Searching crystals of space group Cmcm that contain carbon for a chosen Debye temperature

The search ran over 8 crystals of space group Cmcm that contain carbon, looking for a Debye temperature of 620.01 K within 20.00 K. Candidates were calculated one after another with PET-OMat-S in UPET. Here is the volume per atom for each candidate, as known from earlier calculations.

```
candidate  volume per atom (Å³)
NbV2C                      12.0
ScRe2SiC                   15.1
Hf3CN2                     12.0
Si3C                       15.0
Ti3CN2                      9.8
YRe2GeC                    16.3
ZrV2C                      12.9
TiV2C                      11.6
```

The choice was guided by earlier results for crystals of space group Cmcm that contain carbon, where those with a larger volume per atom mostly had a lower Debye temperature. We picked ScRe2SiC to start with, and it came out at 326.90 K. Since the result was below the target, we moved to a smaller volume per atom and took NbV2C (12.0 Å³), which gave 633.84 K. So this crystal was the one, and the search ended.